Which of 12 crystals that contain platinum has a bulk modulus of 156 GPa, within 7 GPa? The bulk modulus is calculated with PET-MAD-S 1.6 in UPET for one candidate at a time.

Previously calculated formation energies of the candidates are as follows.

```
candidate,formation energy (eV/atom)
Hf4CdPt (C2/m),-0.404
PtSbAs (P2_13),-0.538
ZnGa8Pt (C222),-0.125
Pt2PN3 (P2_1),0.126
Ti3PtS8 (R-3m),-1.203
TlPt5Pb (P4/mmm),-0.043
PtRhRu2 (P4mm),0.010
CuAu2Pt3 (C2/m),-0.045
TiCu4Pt (F-43m),-0.310
AgPtW3Mo3 (Pmmm),0.324
PtSnS4 (Imma),-0.509
Zn2Cd4PdPt (Pmm2),-0.224
```

For crystals that contain platinum, earlier results indicate that formation energies and bulk moduli mostly rise together. Candidates are chosen accordingly.

PtSbAs is calculated first: 112 GPa.

The value is too low. TiCu4Pt, with a higher formation energy of -0.310 eV/atom, comes next and gives 159 GPa.

This is the crystal that was sought. The search ends.